Search over biaxial strain in the (0001) plane for a target density in Co5Ir5Ru2 (P3m1)

At what biaxial strain in the (0001) plane does the density of Co5Ir5Ru2 (P3m1) come to 16.51 g/cm³, within 0.02 g/cm³? To answer this, we ran calculations with PBEsol in the unnamed code at a sequence of settings. The set of settings we were able to run comprises -2.25, -1.5, -0.75 and 0 % and nothing else.

Our starting point was 0 %, where the calculation gave 16.02 g/cm³. Since stretching a crystal usually lowers its density, and the value found so far was too low, the search shifted to -0.75 %, where the result was 16.18 g/cm³. A linear estimate from the latest two points places the target at roughly -2.30 %, and the run at the nearest setting, -2.25 %, returned 16.50 g/cm³. This lies within the tolerance, so the search ended here after three runs.